## Selection by electron affinity among films that contain indium

The electron affinity of 14 films that contain indium is calculated one candidate at a time, with PBEsol in VASP 6.6.1, until one comes within 0.070 eV of 4.253 eV.

For each candidate, the band gap has been determined in earlier calculations:

| candidate | crystal structure | film | band gap (eV) |
|---|---|---|---|
| In6SbAs2P3(10-10) | P31m | 19.2 Å | 0.51 |
| Al2In3As4N(010) | R3m | 6.0 Å | 0.43 |
| InBr(010) | Cmcm | 12.1 Å | 1.06 |
| Ga3In2As4P(11-20) | R3m | 6.1 Å | 0.31 |
| Y2ScInN4(11-20) | R-3m | 5.0 Å | 0.30 |
| Ga2InCuO4(11-20) | P-6m2 | 4.5 Å | 0.37 |
| Sc2Al3InN6(10-10) | P31m | 14.8 Å | 2.11 |
| Al5InAs3P3(010) | Cm | 12.0 Å | 0.99 |
| GaInN2(11-20) | R3m | 10.1 Å | 0.68 |
| Sc3In2N5(010) | Immm | 6.8 Å | 1.21 |
| YInTeSe(11-20) | R3m | 6.3 Å | 1.13 |
| InBSbN(11-20) | P3m1 | 3.6 Å | 0.69 |
| InAgSe2(11-20) | P3m1 | 4.3 Å | 1.75 |
| In5SbAs2P2(100) | I-4m2 | 8.6 Å | 0.68 |

Among films that contain indium, earlier calculations indicate that those with a larger band gap generally have a smaller electron affinity, and the selection was made on this basis. The first candidate is InBSbN(11-20), with a calculated electron affinity of 3.858 eV. The value falls short of the target. The next candidate therefore has a smaller band gap: Al2In3As4N(010), at 0.43 eV, which gives 4.606 eV. By a straight line through the last two points, the target corresponds to a band gap of about 0.55 eV. In6SbAs2P3(10-10), with 0.51 eV, is the closest of the remaining crystals and gives 4.283 eV. This crystal is therefore the one sought.